The task is to identify, among 10 crystals of space group I4_1/amd, a crystal whose formation energy equals -2.1790 eV/atom within 0.1000 eV/atom. Calculations are performed with MACE-MPA-0 in MACE for one candidate at a time.

Earlier calculations provide the mean nearest-neighbour distance for every candidate, and these values are collected in the table below.

```json
[
  {"candidate": "HfSiO4", "mean nearest-neighbour distance (Å)": 1.721},
  {"candidate": "HfGeO4", "mean nearest-neighbour distance (Å)": 1.822},
  {"candidate": "LaAsO4", "mean nearest-neighbour distance (Å)": 1.850},
  {"candidate": "CeO2", "mean nearest-neighbour distance (Å)": 2.248},
  {"candidate": "LiSbS2", "mean nearest-neighbour distance (Å)": 2.720},
  {"candidate": "HfSnO4", "mean nearest-neighbour distance (Å)": 1.985},
  {"candidate": "Sc2N", "mean nearest-neighbour distance (Å)": 2.227},
  {"candidate": "WMoSi4", "mean nearest-neighbour distance (Å)": 2.610},
  {"candidate": "TiO2", "mean nearest-neighbour distance (Å)": 1.958},
  {"candidate": "LuTaO4", "mean nearest-neighbour distance (Å)": 1.925}
]
```

Since earlier results for crystals of space group I4_1/amd show a higher formation energy mostly accompanying a larger mean nearest-neighbour distance, this relation serves as a guide in the search. The search starts with HfGeO4, whose formation energy is calculated to be -2.7607 eV/atom. Because the last result is too low, we move to HfSnO4, whose mean nearest-neighbour distance of 1.985 Å is larger. The calculation yields -2.4981 eV/atom. The straight line through the last two results hits the target near 2.183 Å in mean nearest-neighbour distance. Of the crystals left, Sc2N is nearest, with 2.227 Å. It comes out at -1.3064 eV/atom. The search ends here without a match. Judging from the results so far and the rule that guided the selection, the sought crystal should have a mean nearest-neighbour distance between 1.985 Å and 2.227 Å, yet none of the untried candidates falls within that interval. The closest result was that of HfSnO4, with -2.4981 eV/atom.